Target: lattice parameter a of Al6CoCu4Ru (P2/m) at 4.8809 Å ± 0.0040 Å. Variable: pressure. Method PW91, program SIESTA. Runs are available only at 0, 1.5, 3, 4.5 and 6 GPa.

Initial setting 0 GPa, result 4.9597 Å. The result is too high, and pressure usually shortens the lattice parameters. That points to 1.5 GPa, which was run next and gives 4.9378 Å. Estimate by straight line: 5.4 GPa. Next run at 6 GPa: 4.8801 Å. Result 4.8801 Å at 6 GPa, within tolerance. Search ends.

Run list, in order of execution:

```json
[
  {"pressure (GPa)": 0, "a (Å)": 4.9597},
  {"pressure (GPa)": 1.5, "a (Å)": 4.9378},
  {"pressure (GPa)": 6, "a (Å)": 4.8801}
]
```